Which of the crystals of space group P4/mmm that contain chlorine has the wanted transverse speed of sound

The target is a transverse speed of sound of 1.452 km/s, within 0.020 km/s. The candidates are 10 crystals of space group P4/mmm that contain chlorine. They are calculated one after the other with PET-OMAD-S in UPET. Each candidate's mean atomic mass is already available. The table shows it:

| candidate | mean atomic mass (u) |
|---|---|
| K2NiCl4 | 40 |
| K2BrCl | 48 |
| CsPbBrCl2 | 98 |
| Na2BrCl | 40 |
| BaSrCl4 | 61 |
| Cs2InTlCl6 | 80 |
| Cs2AuPCl6 | 71 |
| K2ICl | 60 |
| NaAgCl2 | 50 |
| Ag2BrCl | 83 |

Earlier work on crystals of space group P4/mmm that contain chlorine links mean atomic mass to transverse speed of sound. A higher mean atomic mass mostly comes with a lower transverse speed of sound. The choice of candidates follows this.

First comes K2NiCl4. The calculated transverse speed of sound is 1.778 km/s. The result is above the target, so we pick a crystal with a higher mean atomic mass. This is BaSrCl4, with 61 u. It yields 1.848 km/s. BaSrCl4 does not follow the rule of thumb. Its result lies further from the target. The mean atomic mass is clearly not the only factor, and the search goes on. Since the result is too high, the next choice is Ag2BrCl, with a higher mean atomic mass of 83 u. The calculation gives 1.184 km/s. The last two results, joined by a straight line, suggest a mean atomic mass of about 74 u. Next is Cs2AuPCl6, whose mean atomic mass of 71 u comes nearest. It gives 1.784 km/s. By a linear estimate, the target corresponds to a mean atomic mass of about 78 u. Among those left, Cs2InTlCl6 (80 u) is closest. The calculation gives 1.457 km/s. Cs2InTlCl6 gives 1.457 km/s and meets the target. The search needed five runs.